This search looks for an electron affinity of 5.964 eV, within 0.100 eV, among 12 sheets that contain bromine, calculating one candidate at a time with LDA in VASP. The band gap of every candidate is known from earlier calculations:

| candidate | form | band gap (eV) |
|---|---|---|
| SbSBr | single layer | 0.530 |
| CdBr2 | parallel, Br over Br | 3.027 |
| Mg4I5Br3 | single layer | 3.577 |
| HgBr2 | single layer | 2.079 |
| Mg4IBr7 | single layer | 4.298 |
| BiSBr | single layer | 1.551 |
| TiPbBr6 | single layer | 1.403 |
| MgBr2 | single layer | 4.802 |
| PbBr2 | single layer | 2.584 |
| LuSBr | single layer | 2.702 |
| ZnCd3Br8 | single layer | 3.320 |
| TiBrN | single layer | 0.460 |

Among sheets that contain bromine, earlier results link a larger band gap to a smaller electron affinity in most cases. The search uses this.

The search starts with Mg4IBr7, which gives 2.653 eV. The value falls short of the target, which points to a smaller band gap. TiBrN, with 0.460 eV, gives 5.896 eV. That matches the target of 5.964 eV, so this is the crystal sought. The search ends after two runs.